This section identifies which of 9 films with (0001) faces that contain aluminium has a surface energy of 1.83 J/m², within 0.05 J/m². We calculated candidates one by one with PET-MAD-S 1.6 in UPET.

We list below the mean nearest-neighbour distance of each candidate. The values come from earlier calculations.

```
candidate      crystal structure    film  mean nearest-neighbour distance (Å)
AlCoW(0001)               P3_112   6.4 Å                               2.4396
YAl3(0001)              P6_3/mmc   6.8 Å                               2.8257
Al2Cu(0001)            CdI2 type  18.7 Å                               2.5764
LaAl3(0001)             P6_3/mmc   9.2 Å                               2.8511
Al(0001)                     hcp   4.7 Å                               2.8161
AlMoSi(0001)              P3_212   8.8 Å                               2.5618
AlInTe3(0001)                R-3  13.0 Å                               2.8285
LuAl3(0001)             P6_3/mmc   9.2 Å                               2.8095
Ti4Al3(0001)              P6_3/m   9.0 Å                               2.7213
```

For films with (0001) faces that contain aluminium, earlier results show that the surface energy is mostly lower where the mean nearest-neighbour distance is larger. The search made use of this. We began with LaAl3(0001), which gives 1.13 J/m². The result falls short of the target. Ti4Al3(0001), with its smaller mean nearest-neighbour distance of 2.7213 Å, gives 1.80 J/m². The result is within the tolerance, so the search ends with this crystal after two runs.